This search covers 11 crystals that contain indium. The aim is a band gap of 2.67 eV, within 0.08 eV, calculated with r2SCAN in the unnamed plane-wave code, one crystal after another. The structures come from an earlier relaxation with PBE, a different method from the one used here. The mean atomic mass is already known for every candidate:

```
candidate	mean atomic mass (u)
InPd2Sb (Pmma)	112
AlInO3 (R3m)	38
Ga2InAsP2 (P4mm)	65
Al2Ga3In3N8 (Cm)	45
Al3InSb2P2 (Cm)	63
In5AsP4 (Imm2)	77
In4Ni6AuPd (Pmm2)	93
Al2Ga3InN6 (Cm)	38
In4SbAs2P (Aem2)	95
AlIn2As2N (Imm2)	70
Zn4GaInO7 (P6_3/mmc)	43
```

Earlier results for crystals that contain indium show that those with a higher mean atomic mass mostly have a smaller band gap. This guides the choice of candidates.

We begin the search at Al3InSb2P2, which yields 1.15 eV. Below target, so a lower mean atomic mass is next: AlInO3 (38 u) gives 2.65 eV. This crystal is the one the search looks for, so it stops here.